Calculations with HSE06@PBE in GPAW were used to determine the shear strain between [11-20] and [1-100] at which the minimum direct gap of Mg3Cd3Te5Se (P3m1) reaches 1.813 eV, within 0.005 eV. The crystal structures had been relaxed with PBE before these calculations. No settings other than 0, +1.5, +3 and +4.5 % were considered in the calculations.

A first run is made at 0 %. It gives 1.845 eV. A value that was too high was obtained in the first run, which used one of the two extreme settings. The remaining candidates all lay on one side, and +1.5 % was taken next. The result was 1.810 eV. The deviation from the target is within the tolerance. The search was therefore closed.